The biaxial strain in the (001) plane at which the volume per atom of TaNbP2 (Imm2) reaches 16.180 Å³, within 0.010 Å³, was determined from SevenNet-l3i5 calculations performed with SevenNet 0.13.0. Runs can be performed only at the settings 0, +0.5, +1 and +1.5 %, and no intermediate values are accessible.

The search was started at 0 %, where 16.029 Å³ was found.

The value obtained so far was too low. Since stretching a crystal usually gives it more volume, the search moved to +1 %, which gave 16.181 Å³.

The deviation from the target of 16.180 Å³ is smaller than the tolerance, and the search was stopped at this point.

Exactly 16.180 Å³ would be reached at approximately +0.993 %, as estimated by interpolation between the runs.